Calculations with PBEsol in Quantum ESPRESSO 7.5 search 9 crystals of space group Pm-3m for a longitudinal speed of sound of 4.16 km/s, within 0.10 km/s, one candidate at a time.

Earlier calculations supply the volume per atom for all candidates, and the table below lists them.

```
candidate,volume per atom (Å³)
ScIn3N4,12.20
Rb4IBr3,42.44
Sr3BiAs,38.79
K3AgBr4,31.17
Li4I3Cl,23.76
Sr3BiP,36.85
Mg3GaC,16.71
RbK3H4,22.85
Sr3SbCl3,34.19
```

The search draws on a trend among crystals of space group Pm-3m: in earlier results, those with a larger volume per atom mostly show a lower longitudinal speed of sound. A calculation for Rb4IBr3, the first candidate, yields 2.49 km/s. The result falls short of the target. We turn to a crystal with a smaller volume per atom, K3AgBr4 with 31.17 Å³, and obtain 3.02 km/s. Too low, so we pick a crystal with a smaller volume per atom. The choice is RbK3H4, at 22.85 Å³, which gives 3.91 km/s. That is too low, so the next candidate has a smaller volume per atom: Mg3GaC, at 16.71 Å³. It gives 6.49 km/s. The search finds no crystal that meets the target. Its rule and the data collected so far limit the volume per atom of the wanted crystal to the range from 16.71 Å³ to 22.85 Å³, but the list of untried candidates contains none in that range. RbK3H4 gives the nearest value, 3.91 km/s.